# Finding the biaxial strain in the (0001) plane that gives ScInN2 (R-3m) a target mean nearest-neighbour distance

This page tracks a search for the biaxial strain in the (0001) plane that brings the mean nearest-neighbour distance of ScInN2 (R-3m) to 2.2443 Å within 0.0020 Å, with each run done in the unnamed plane-wave code at the PBEsol level. The settings open to us are -1.6, -0.8, 0, +0.8 and +1.6 %, and no runs are possible in between.

The search begins at 0 %, where the value is 2.2609 Å. Our current value is too high. Physics points the way here: stretching a crystal usually moves its atoms apart. Following that, we moved to -0.8 % and obtained 2.2518 Å. The linear estimate from the last two runs is about -1.46 %. The closest setting we can use is -1.6 %, which yields 2.2429 Å. This lies within the tolerance of the target, so the search ends here, after three runs.